## Biaxial strain in the (110) plane as a means to set the strain normal to the plane of Zr3Au (Pm-3n)

We determine, with PBE in the unnamed code, the biaxial strain in the (110) plane at which Zr3Au (Pm-3n) attains a strain normal to the plane of 1.50 % to within 0.20 %. The accessible settings are restricted to -2, -1, +1 and +2 %.

The first run, at -2 %, gives 1.91 %.

The value is too high. Since a crystal that is stretched in a plane usually gets thinner across it, the next setting is -1 %, which gives 0.96 %. No setting meets the target of 1.50 %. It lies between the results for the neighbours -2 % and -1 %, both outside tolerance. -2 % comes closest, at 1.91 %, and a straight line between the two gives about -1.6 %.